## Si3C (R3m): finding the thickness of a film with (11-20) faces that gives a chosen mean nearest-neighbour distance

We seek the thickness of a film with (11-20) faces at which the mean nearest-neighbour distance of Si3C (R3m) comes to 1.989 Å, within 0.001 Å. Each run is a calculation with r2SCAN in the unnamed code. Calculations can be run only at the settings 4.9, 6.6, 8.2 and 9.9 Å.

Starting at 9.9 Å, we obtain 1.994 Å. With the first run at the edge of the range and its value too high, one side of the range is closed. The next run is at 8.2 Å. Its value is 1.989 Å. With this result the target is met within the tolerance. In total the search took two runs.